### Screening crystals that contain nitrogen for a wanted density

We look among 11 crystals that contain nitrogen for a density of 4.03 g/cm³ within 0.30 g/cm³, calculating one candidate after another with r2SCAN in the unnamed code. The table gives the known mean atomic mass for every candidate.

```
candidate       structure  mean atomic mass (u)
HfTi2CN2            P-3m1                 52.37
YScGaN3              C2/c                 40.93
Al6PN5               P3m1                 21.91
Sc3Al3Ga2B4N12         P3                 23.61
Zn2GaPN4              I-4                 35.94
TaNbN2               Pmma                 75.47
Al2InAsN4           P-42m                 37.47
Sc3InN              Pm-3m                 52.74
Ca4GeN4            P2_1/c                 32.11
Hf2TiN               Cmmm                104.71
Al2GaInN4              P1                 36.82
```

The choice is guided by earlier results for crystals that contain nitrogen: a higher mean atomic mass mostly means a higher density. The first candidate is Al2GaInN4, with a density of 5.18 g/cm³. The result is too high. Sc3Al3Ga2B4N12, with the lower mean atomic mass of 23.61 u, follows and gives 3.99 g/cm³. The result meets 4.03 g/cm³ within the tolerance, and this crystal is the one looked for.